**Finding the strain along [11-20] under uniaxial stress at which SiGe (R-3m) reaches the wanted mean nearest-neighbour distance**

We want to know at which strain along [11-20] under uniaxial stress the mean nearest-neighbour distance of SiGe (R-3m) comes to 2.3766 Å, give or take 0.0002 Å. The calculations were done with PBEsol in VASP. I should say that runs are possible at -2, -1, 0, +1 and +2 % and at nothing in between.

At +1 %, the first calculation gave 2.3771 Å. Up to now the value is too high. It is known that stretching a crystal usually moves its atoms apart. Following that, the search moves on to -1 %, where the result is 2.3721 Å. Between -1 % and +1 % the result passes the target, so 0 % was next. It came out at 2.3765 Å. That meets the target within the tolerance, so there was no need to go further. In all, the search used three runs. Between the runs, an interpolation puts exactly 2.3766 Å at about +0.17 %.